Search among crystals of space group F-43m for a target net spin moment per atom

This entry searches 9 crystals of space group F-43m for a net spin moment per atom of 1.267 μB within 0.008 μB. Each candidate is calculated in turn with revTPSS in VASP 6.6.1. The geometries were relaxed with PBEsol prior to these calculations. The table lists the density of states near the Fermi level of every candidate, taken from earlier calculations.

| candidate | DOS within 0.2 eV of the Fermi level (states/eV per atom) |
|---|---|
| MnInNiIr | 0.567 |
| NaLaTaFeO6 | 0.380 |
| MnCoNiGe | 0.837 |
| MnInNiAu | 0.527 |
| Fe2NiSi | 0.771 |
| MnNiRhGe | 0.772 |
| MnNiPdGe | 0.530 |
| MnInNiPd | 0.559 |
| MnInNiPt | 0.580 |

In earlier results for crystals of space group F-43m, those whose density of states near the Fermi level is higher mostly have a larger net spin moment per atom. The selection follows this rule, restricted to crystals of space group F-43m. Starting with MnInNiPt, the calculated net spin moment per atom is 1.078 μB. The result falls short of the target. Next is MnNiRhGe, whose density of states near the Fermi level is higher at 0.772 states/eV per atom, and it gives 1.055 μB. MnNiRhGe goes against the expected trend and lands further from the target. The density of states near the Fermi level alone does not decide, and the search goes on. The next candidate, MnCoNiGe, has a higher density of states near the Fermi level of 0.837 states/eV per atom and gives 1.272 μB. With this result the crystal meets the target of 1.267 μB, after three runs in all.